**Notes on share of Cs replaced by K and the target density of CsCl (CsCl type)**

The density of CsCl (CsCl type) should come to 2.595 g/cm³ (tolerance 0.090 g/cm³). The share of Cs replaced by K is varied, and each setting is calculated with LDA in Quantum ESPRESSO. The available settings are 0, 25, 50, 75 and 100 %, and no others can be run.

Beginning with 75 %, the value comes out at 3.097 g/cm³. Too high so far, and one run does not show which way to go. A second run at 50 % gives 3.571 g/cm³. The result moved the wrong way. At 100 %, on the other side, it is 2.595 g/cm³. This meets the target of 2.595 g/cm³. Search ends.